We look for the pressure that brings the density of KF (rock salt) to 2.73 g/cm³, within 0.06 g/cm³, calculating each setting with PET-OMAD-S in UPET. The settings available for the runs are 0, 5, 10 and 15 GPa, and no others.

The search opens with a run at 0 GPa, which gives 2.58 g/cm³. The value so far is too low. Since pressure raises the density, we move to 5 GPa, which gives 2.90 g/cm³. Between the neighbouring settings 0 GPa and 5 GPa lies the target of 2.73 g/cm³, and neither result is within the tolerance. The nearest is 0 GPa, at 2.58 g/cm³. Linear interpolation between the two results places the target at roughly 2.3 GPa.